Dependence of the minimum direct gap of GaInTeSe (R3m) on the biaxial strain in the (0001) plane

The aim is to find the biaxial strain in the (0001) plane at which the minimum direct gap of GaInTeSe (R3m) reaches 0.98 eV, within 0.06 eV. Calculations with HSE06@PBE in GPAW 26.7.0 are used to answer this. The crystal structures were relaxed beforehand with a different method, PBE+D3(BJ). Calculations are available only at the settings -2.4, -1.2, 0 and +1.2 %.

Starting at 0 %, the calculation produces 0.87 eV. This is too low. A single run does not show which way the setting should move, so a second run is made at -2.4 %. It gives 1.44 eV. Because one of the runs at -2.4 % and 0 % is above the target and the other below it, the search continues at -1.2 %, between them, where the result is 1.16 eV. Although the target of 0.98 eV lies between the results for -1.2 % and 0 %, which are adjacent settings, neither result is within the tolerance. Of the two, 0 % comes closest, giving 0.87 eV. Interpolating linearly between them, the target would be reached at about -0.5 %.